Matching a set elastic constant C13 within crystals of space group P-4m2

This section looks for a crystal among 14 crystals of space group P-4m2 whose elastic constant C13 is 78 GPa, within 3 GPa. Candidates are calculated one after another with PBEsol in the unnamed plane-wave code. For each candidate, the volume per atom is already known from earlier calculations:

| candidate | volume per atom (Å³) |
|---|---|
| GaBP2 | 15.5 |
| MgZnCd2O4 | 13.8 |
| GeSn2C | 21.6 |
| KMgScN2 | 18.9 |
| Zn3CdO4 | 12.7 |
| ZrTiCo2Sb2 | 17.3 |
| ZnCuS2 | 18.0 |
| ZrTiCo2P2 | 14.0 |
| AlBP2 | 15.7 |
| LiAl3As2Se2 | 22.8 |
| ZrTiCo2Bi2 | 18.5 |
| Zr2AlSb3 | 22.0 |
| NbAl2W5 | 15.4 |
| ZrTiCo2As2 | 15.1 |

Earlier results for crystals of space group P-4m2 show that those with a larger volume per atom mostly have a lower elastic constant C13. This guides the choice of candidates.

First in line is ZrTiCo2As2, with an elastic constant C13 of 108 GPa. Since the value is above the target, a candidate with a larger volume per atom is chosen: ZnCuS2, at 18.0 Å³. Its result is 78 GPa. Here the search is complete. This is the crystal that matches 78 GPa.